### Searching crystals that contain manganese for a wanted maximum lasting d-shell moment

We have 9 crystals that contain manganese to choose from. We want one with a maximum lasting d-shell moment of 3.07 μB, give or take 0.07 μB. Each candidate is calculated in turn with PBEsol+DMFT in w2dynamics 1.1.5 on the bands of Quantum ESPRESSO 7.5. The structures used here come from an earlier relaxation with PBEsol. The DMFT results are for the paramagnetic state at 600 K.

We already know the maximum instantaneous d-shell moment of each candidate from earlier calculations:

| candidate | structure | max. instantaneous moment of a d shell (μB) |
|---|---|---|
| TiMnF6 | R-3 | 4.904 |
| CaMn2P2 | P-3m1 | 2.534 |
| Mn4Co2SiPb | P-4m2 | 3.319 |
| Mn3Fe3Ge2 | Pmmm | 2.954 |
| Mn3N | P-6m2 | 2.116 |
| MnNi3 | Cu3Au type | 3.540 |
| MnNiGe | P6_3/mmc | 3.132 |
| MnCu2 | Immm | 3.624 |
| MnZn2 | P4/mmm | 3.027 |

We can lean on earlier results for crystals that contain manganese. In those, crystals with a larger maximum instantaneous d-shell moment mostly had a larger maximum lasting d-shell moment. The choice follows this trend.

The first candidate is MnCu2. Its maximum lasting d-shell moment comes out as 3.48 μB. That is too high. So next we pick a crystal with a smaller maximum instantaneous d-shell moment: Mn4Co2SiPb, at 3.319 μB. It gives 3.06 μB. It meets the target within the tolerance. We have found our crystal.